For SnO2 (rutile), we look for the strain along [001] under uniaxial stress that brings the minimum direct gap to 1.05 eV, allowing a tolerance of 0.01 eV. Each run is a PBEsol calculation in GPAW 26.7.0. For this question, results are available only for -3, -2, -1 and 0 %.

The first run, at 0 %, gives 0.91 eV.

Since the first run sat at an extreme setting and gave too low a value, only one direction is left to search. The next run used -1 %. It gave 0.98 eV.

A straight line through the last two runs reaches the target at about -2.0 %. The nearest setting available is -2 %, which gives 1.05 eV.

The result is within the tolerance of the target value, so no further runs are needed. In total the search took three runs.